The task: find the share of Al replaced by Sn that gives Ta3Al5 (Pmmm) a lattice parameter c of 8.29 Å, within 0.01 Å. We calculate with PBE in CP2K. Our data set gives results at 0, 5, 10 and 20 % only.

The search starts at 10 %, with a result of 8.37 Å.

Too high. To find the direction we need a second point. At 5 % the result is 8.34 Å.

The last step goes the right way but not far enough. We move on to 0 %. It gives 8.29 Å.

This meets the target of 8.29 Å. The search ends.